## Tuning the density of HfTiTa2Si8 (Pm) by means of the biaxial strain in the (001) plane

Target: a density of 7.66 g/cm³ for HfTiTa2Si8 (Pm), within 0.01 g/cm³. The setting varied is biaxial strain in the (001) plane, and each run is carried out with PBE in VASP 6.6.1. Runs are possible at -3.6, -2.4, -1.2 and 0 % and at no other setting.

Starting at 0 % gives a value of 7.39 g/cm³. Because stretching a crystal usually lowers its density and the current value is too low, the workflow selects -2.4 % as the next setting. It returns 7.58 g/cm³. Drawing a straight line through the two most recent points suggests about -3.4 %. The closest setting that can be used is -3.6 %, yielding 7.66 g/cm³. This lies within the tolerance, so the search ends.

The following table records each of the runs in turn, from first to last.

| strain (%) | density (g/cm³) |
|---|---|
| 0 | 7.39 |
| -2.4 | 7.58 |
| -3.6 | 7.66 |